**Si3N4 (P6_3/m): pressure required for a given density**

Objective: a density of 3.267 g/cm³ ± 0.005 g/cm³ for Si3N4 (P6_3/m), reached by adjusting the pressure. Method: r2SCAN, run in VASP. The search is confined to 0, 2.5, 5 and 7.5 GPa, since runs are possible at these settings only.

Starting at 0 GPa, the result is 3.202 g/cm³.

The result so far is too low, and pressure raises the density. On that basis the search continues with 5 GPa, which returns 3.264 g/cm³. This agrees with the target within tolerance, which ends the search.